**Screening crystals of space group P-1 that contain oxygen for a chosen formation energy**

The problem is to find which of 9 crystals of space group P-1 that contain oxygen has a formation energy of −3.74 eV/atom, within 0.10 eV/atom. The formation energy is calculated with r2SCAN+rVV10 in the unnamed plane-wave code, for one candidate at a time.

For all candidates, the mean atomic mass is known in advance. The values are as follows.

| candidate | mean atomic mass (u) |
|---|---|
| H5C9SClO | 12 |
| TeH5C9ClO | 17 |
| MgMnW2O8 | 48 |
| H5C5N3O | 9 |
| PH2C8OF3 | 13 |
| CoAuH4O4 | 32 |
| KLi3PbO4 | 37 |
| H5SeC9ClO | 14 |
| ZrHf3O8 | 63 |

For crystals of space group P-1 that contain oxygen, earlier results indicate that the formation energy is mostly lower where the mean atomic mass is higher. The choice of candidate is guided accordingly.

The first calculation, for TeH5C9ClO, yields a formation energy of −0.09 eV/atom.

Too high a value calls for a higher mean atomic mass. The next candidate is MgMnW2O8, at 48 u, and it yields −2.52 eV/atom.

As the result is too high, we proceed to ZrHf3O8, whose mean atomic mass of 63 u is higher. The calculation gives −3.81 eV/atom.

This crystal is therefore the one sought, and the search ends here.